At which biaxial strain in the (0001) plane does the density of Nb6C5N (P-31m) come to 7.993 g/cm³, within 0.010 g/cm³? We answer this with r2SCAN calculations in VASP. Runs are available at -1.5, -1, -0.5 and 0 % and at no other setting.

At 0 %, the first calculation yields 7.865 g/cm³. It is known that stretching a crystal usually lowers its density. As the present result is too low, the search continues with -0.5 % and finds 7.921 g/cm³. Drawing a straight line through the last two results places the target near -1.14 %. We take -1 %, the nearest setting we can use, and obtain 7.975 g/cm³. The step helps but not enough. A run further on, at -1.5 %, returns 8.027 g/cm³. The search ends without a suitable setting. The target of 7.993 g/cm³ lies between the results for -1.5 % and -1 %, which are neighbours, but neither falls within the tolerance. The closest is -1 %, with 7.975 g/cm³, and a straight line between the two results reaches the target at about -1.17 %.